Among 9 crystals that contain selenium, we want one whose maximum zone-centre phonon frequency without LO shift comes to 42 cm⁻¹, within 10 cm⁻¹. The calculations use AM05 in VASP 6.6.1, one candidate at a time.

Before we start, it helps to look at the mean nearest-neighbour distance of each candidate. These values come from earlier calculations:

```
candidate   structure  mean nearest-neighbour distance (Å)
InTlSeS           R3m                               2.8194
Mg2AlCuSe4      I-42m                               2.4532
Bi2SeO2        I4/mmm                               2.5053
Ga3CuP2Se2      P-4m2                               2.3659
SnSe        rock salt                               2.9762
GeSe              R3m                               2.6545
GaTlSeS           R3m                               2.6858
Ge2TeSe        P4/mmm                               2.8761
SnSe2           I-42d                               2.5503
```

Here is a helpful pattern from earlier results: among crystals that contain selenium, the maximum zone-centre phonon frequency without LO shift mostly falls as the mean nearest-neighbour distance rises. So we let the mean nearest-neighbour distance guide our choice.

1. We start with Mg2AlCuSe4. Its maximum zone-centre phonon frequency without LO shift comes out as 341 cm⁻¹.
2. That is too high, so next we try a crystal with a larger mean nearest-neighbour distance: Ge2TeSe, whose mean nearest-neighbour distance is 2.8761 Å. It gives 96 cm⁻¹.
3. Following a straight line through the two latest results, we want a mean nearest-neighbour distance near 2.9693 Å. SnSe, with 2.9762 Å, is the closest one left. It gives 35 cm⁻¹.

So this is the crystal we were looking for, and the search stops here after three runs.